We look for a crystal with a formation energy of -0.22 eV/atom, within 0.02 eV/atom, among 14 crystals that contain palladium, calculating one candidate after another with PBE in GPAW 26.7.0.

The volume per atom of every candidate is known from earlier calculations and is listed here.

```
candidate      structure  volume per atom (Å³)
YZnAlPd            F-43m                 18.27
MnPdGe             P-62m                 15.02
Pd3Pt3Si2Ge          P-6                 15.05
LiPdPt6           P4/mmm                 15.04
ZnNiCuPd           F-43m                 12.95
PdSb           NiAs type                 21.12
PdRuGe            P4/nmm                 15.65
CoNiPd2Si2Ge2         Pm                 14.35
Ni2PdSn            F-43m                 14.37
Ga2AuPd          Heusler                 16.25
SrZnPdSi2          I-4m2                 18.85
CoNi2Pd           P4/mmm                 12.12
VPd3              I4/mmm                 14.73
LiTlPd2           I4/mmm                 16.61
```

The choice is guided by what earlier results show for crystals that contain palladium: those with a larger volume per atom mostly have a lower formation energy. Beginning with VPd3, we obtain a formation energy of -0.26 eV/atom. Since the value is below the target, a crystal with a smaller volume per atom comes next. CoNiPd2Si2Ge2, whose volume per atom is 14.35 Å³, yields -0.39 eV/atom. The result for CoNiPd2Si2Ge2 moved away from the target, against the rule of thumb, so the volume per atom is not all that counts. The search goes on. To bring the value up, the next choice has a smaller volume per atom: CoNi2Pd, at 12.12 Å³, giving 0.02 eV/atom. A straight line through the last two results puts the target at a volume per atom of about 13.43 Å³. The nearest of the remaining candidates is ZnNiCuPd, at 12.95 Å³, and it gives -0.21 eV/atom. That settles it: this is the crystal that meets the target of -0.22 eV/atom.